In this example we want to find the pressure at which the volume per atom of CuSiO3 (Pmn2_1) comes to 12.02 Å³, within 0.03 Å³. We answer this with calculations using PBE+D3(BJ) in VASP. Only 0, 0.5, 1, 1.5 and 2 GPa are available as settings for the runs, and any answer must be chosen from among them.

The first run is made at 0 GPa and gives a value of 12.19 Å³. With a value that is too high, we can use what physics tells us to pick the next setting. In this case pressure lowers the volume per atom, which points toward 0.5 GPa, and that setting gives 12.00 Å³. The result lies within the tolerance, which means the search is finished. Reaching 12.02 Å³ took two runs.